**Biaxial strain in the (0001) plane and the minimum optical phonon frequency of Se (P3_121)**

Calculations with PBE+D3(BJ) in GPAW show at which biaxial strain in the (0001) plane the minimum optical phonon frequency of Se (P3_121) comes to 129.8 cm⁻¹, within 0.5 cm⁻¹. Only the settings -2.4, -1.2, 0, +1.2 and +2.4 % are available for runs.

At 0 %, the first run yields 127.4 cm⁻¹.

This value is too low. With only one run, the direction is open. A second run at -2.4 % gives 132.1 cm⁻¹.

The last two runs define a straight line. It meets the target near -1.2 %. The nearest setting we can use is -1.2 %, which gives 129.9 cm⁻¹.

The value falls within the tolerance. The search took three runs in all.